**Finding the biaxial strain in the (010) plane at which ZnCd2Cl6 (C2/m) reaches a given volume per atom**

Using VASP 6.6.1 and PBE+D3(BJ), we sought the biaxial strain in the (010) plane at which the volume per atom of ZnCd2Cl6 (C2/m) comes to 24.3 Å³, with a tolerance of 0.1 Å³. Runs are available only at -0.8, 0, +0.8 and +1.6 %.

Starting at 0 %, we obtain 23.7 Å³.

So far the result is too low, and stretching a crystal usually gives it more volume. The search therefore moves to +1.6 %, with 24.3 Å³.

This lies close enough to the target of 24.3 Å³, and the search is complete after two runs.